How to tune the volume per atom of Zn4PdPt3 (Pmm2) through the biaxial strain in the (001) plane

At which biaxial strain in the (001) plane does the volume per atom of Zn4PdPt3 (Pmm2) reach 14.28 Å³? We allow a tolerance of 0.01 Å³ and find the answer with PBEsol calculations in VASP 6.6.1. To answer this, we work with a short list of settings: 0, +0.75, +1.5 and +2.25 %. No other settings can be used for the runs.

The first run, at 0 %, gives 14.12 Å³. At this point the result is too low. Here a basic fact helps us: stretching a crystal usually gives it more volume. Following it, we choose +0.75 % for the next run and obtain 14.18 Å³. A straight line through the last two runs reaches the target at about +2.00 %. The nearest setting available is +2.25 %, and it gives 14.28 Å³. This is within the tolerance, so we stop. In total the search needed three runs.